Selection among crystals of space group P-31m by volume per atom

This entry searches 9 crystals of space group P-31m for a volume per atom of 9.812 Å³. A deviation of 0.200 Å³ is accepted. Each candidate is calculated in turn with MACE-MPA-0 in MACE.

The table gives the known mean atomic mass for every candidate.

| candidate | mean atomic mass (u) |
|---|---|
| Mo2C | 68 |
| LaCrTeO6 | 46 |
| V6PN2 | 41 |
| W2C | 127 |
| SrTa2O6 | 61 |
| PbSb2O6 | 61 |
| ScGaCu2O4 | 38 |
| BaCaSb4O12 | 48 |
| Cr2N | 39 |

For crystals of space group P-31m, the mean atomic mass and the volume per atom tend to rise together. A higher mean atomic mass usually means a larger volume per atom. The search uses this pattern. The search starts with Cr2N. The result is 9.347 Å³. A result that is too low calls for a higher mean atomic mass. The candidate LaCrTeO6 has 46 u. It yields 14.457 Å³. The last two results, joined by a straight line, suggest a mean atomic mass of about 40 u. Among those left, V6PN2 (41 u) is closest, and it gives 11.783 Å³. No match was found. For the wanted crystal, the mean atomic mass should lie between 39 u and 41 u. This follows from the results so far and from the rule that guided the search. No candidate left untried falls between these values. The result nearest to this range was that of Cr2N, at 9.347 Å³.